# The shear strain between [100] and [001] required for a chosen mean nearest-neighbour distance in Bi2TeO2 (I4/mmm)

The problem is to find the shear strain between [100] and [001] at which the mean nearest-neighbour distance of Bi2TeO2 (I4/mmm) reaches 2.536 Å, within 0.002 Å. Calculations with HSE06 in VASP are used to answer it. Runs may be carried out at 0, +1.5, +3 and +4.5 %, and at no other settings.

The calculation at 0 %, our starting point, gives 2.550 Å.

The first run was made at the extreme setting, and the value obtained is too high. Only settings on one side remain, so +3 % is taken next. It gives 2.520 Å.

Drawing a straight line through the two most recent points, we expect the target at roughly +1.4 %. The closest setting we can use is +1.5 %. It gives 2.535 Å.

The result therefore meets the target within the tolerance. In total, three runs were needed.